Exercise: choosing among crystals of space group I-4m2 by band gap

Among 11 crystals of space group I-4m2, we seek a band gap of 0.887 eV, within 0.050 eV. Each trial is one WC calculation in GPAW. Below, mean nearest-neighbour distance for each candidate, taken from earlier calculations.

```
candidate	mean nearest-neighbour distance (Å)
Ga3SbAs2	2.51
AlGa2As3	2.46
Al3AsP2	2.39
Cd2HgTe2Se	2.73
Ga2BAsP2	2.23
Al3P2N	2.17
In2BAsP2	2.33
Al3SbP2	2.44
SrCu4PbO4	1.96
CeGa3Pt	2.63
ZnCd2SeS2	2.45
```

Use the trend found earlier for crystals of space group I-4m2: a larger mean nearest-neighbour distance mostly means a smaller band gap.

Calculating AlGa2As3 first yields a band gap of 0.770 eV. To bring the value up, we choose a smaller mean nearest-neighbour distance. Al3AsP2 has 2.39 Å and gives 1.358 eV. A linear estimate places the target at about 2.45 Å in mean nearest-neighbour distance. Of the remaining crystals, ZnCd2SeS2 (2.45 Å) is nearest. Result: 0.912 eV. The search ends here: this crystal is the one sought, after three runs.